We have 11 crystals of four elements. We want one with a mean nearest-neighbour distance of 2.7176 Å, give or take 0.0400 Å. Each candidate is calculated in turn with PBE in the unnamed code.

Each candidate's mean atomic mass is known in advance, as follows:

| candidate | structure | mean atomic mass (u) |
|---|---|---|
| Sr4AlSbO8 | C2/m | 44.80 |
| Y2ScAl3N6 | C2/m | 32.31 |
| Al2In4P3N3 | Cm | 54.02 |
| Ga4In4As3P5 | Amm2 | 69.86 |
| ZrSnPb2O6 | P4/mmm | 72.03 |
| AlCo2Ni2Si7 | Fmm2 | 38.24 |
| BaMnPbBi | Imm2 | 152.11 |
| AlIn2Sb2As | P3m1 | 95.84 |
| Ba4CaZr5O15 | Cmmm | 51.42 |
| CsRb3K2Br6 | Cmmm | 78.91 |
| LaAl2BiO6 | R32 | 49.78 |

Earlier results on crystals of four elements help here. Where the mean atomic mass is higher, the mean nearest-neighbour distance is mostly larger. The next candidate is chosen on this basis. First candidate: ZrSnPb2O6, with a mean nearest-neighbour distance of 2.2354 Å. The last result is too low. So the next candidate has a higher mean atomic mass: AlIn2Sb2As, at 95.84 u. It gives 2.7190 Å. This crystal is the one sought. The search took two runs.